This section seeks, among 13 crystals of space group Pm-3m, one whose density is 3.580 g/cm³ within 0.300 g/cm³. Each candidate is calculated in turn with PBE in the unnamed plane-wave code. The following table gives the known mean atomic mass of every candidate.

| candidate | mean atomic mass (u) |
|---|---|
| InBi3O | 152 |
| InW4 | 170 |
| Ti3Si2 | 40 |
| Pt2H3 | 79 |
| Nb4Si | 80 |
| KSi4I3 | 67 |
| B7Se | 19 |
| H | 1 |
| F | 19 |
| HfH3F | 40 |
| La2O3 | 65 |
| TaH3Br | 53 |
| Ge3Se4 | 76 |

For crystals of space group Pm-3m, earlier results indicate that a higher mean atomic mass usually comes with a higher density. The search uses this as a guide.

1. First, InBi3O is calculated, giving a density of 9.713 g/cm³.
2. With the value too high, La2O3 follows, having a lower mean atomic mass of 65 u. It gives 5.633 g/cm³.
3. Since the value is too high, a crystal with a lower mean atomic mass is chosen next. This is Ti3Si2, with 40 u, and it gives 3.523 g/cm³.

This crystal is therefore the one that was sought.